Among 11 crystals of space group Cm, we look for a Debye temperature of 367.4 K within 20.0 K. Candidates are run one after another with PET-OMAD-S in UPET. Below, each candidate is listed with its volume per atom from earlier calculations.

```
candidate	volume per atom (Å³)
SiGe4SnC6	12.3
Zn2CdHgP2BrCl	25.1
Zr2VWN4	10.7
Si6SnC3	13.7
Al2Ga3InN6	11.7
In2CdSnSb4	34.4
GaIn4BAs6	24.5
Zn4TeSe2S	22.9
W5Mo2C7	10.3
ZnHg3Te2Se2	29.9
YScB4N6	8.1
```

Guiding the search is a trend seen earlier in crystals of space group Cm, whose members with a larger volume per atom mostly show a lower Debye temperature. A first run on W5Mo2C7 yields 634.6 K. The value lies above the target. Next is Zn4TeSe2S, whose volume per atom of 22.9 Å³ is larger, and it gives 269.7 K. With the result too low, we turn to Si6SnC3, which has a smaller volume per atom (13.7 Å³). Result: 557.8 K. After three runs, no untried candidate has a volume per atom between 13.7 Å³ and 22.9 Å³, which is the range where the results and the search rule place the wanted crystal. Closest was Zn4TeSe2S, with 269.7 K.